# Dependence of the basal-plane lattice thermal conductivity at 300 K of SnO2 (rutile) on biaxial strain in the (001) plane

Calculations with PET-MAD-S 1.6 in UPET 0.3.1 are used to determine the biaxial strain in the (001) plane at which SnO2 (rutile) has a basal-plane lattice thermal conductivity at 300 K of 36.12 W/(m K), within 0.20 W/(m K). Because the runs were restricted to -0.75, 0, +0.75 and +1.5 %, intermediate settings are not considered here.

The search begins at +1.5 %, where the result is 32.55 W/(m K). Because the opening run at the extreme end of the range already produced a value below the target, the search could move in one direction only. At +0.75 % the result was 34.53 W/(m K).

From a straight line through the latest two points, the target is expected at about +0.15 %. The next run therefore uses 0 %, the closest available setting, and yields 36.07 W/(m K). With this value inside the tolerance, no further runs are needed.